# Finding the biaxial strain in the (001) plane at which Nb2VN3 (C2/m) reaches a target volume per atom

The aim is to find the biaxial strain in the (001) plane at which Nb2VN3 (C2/m) has a volume per atom of 9.986 Å³, to within 0.030 Å³. I use PBEsol in CP2K 2026.2. The settings I can compute are limited to 0, +1, +2 and +3 %.

My first run is at 0 %. It gives 9.910 Å³.
My current result is too low, and stretching a crystal usually gives it more volume. I therefore chose +1 % and obtained 10.042 Å³.
The search ends without a match. Results for 0 % and +1 %, adjacent settings, fall on either side of 9.986 Å³, and both are outside the tolerance. +1 % comes closest at 10.042 Å³. Interpolating linearly between them, I estimate the target setting at about +0.6 %.